The task is to find the biaxial strain in the (001) plane at which the volume per atom of Si5GeN8 (Pm) reaches 11.55 Å³, within 0.02 Å³. This is determined by calculations with GFN1-xTB in tblite. Permitted settings for the runs: -3.6, -2.4, -1.2 and 0 %.

The first run, at -1.2 %, gives 11.40 Å³. The current result is too low. Since stretching a crystal usually gives it more volume, the next run uses 0 %, on the side this indicates. It gives 11.56 Å³.

The result is within the tolerance, so no further runs are needed. Total: two runs. For exactly 11.55 Å³, interpolation between the runs gives a setting of about -0.07 %.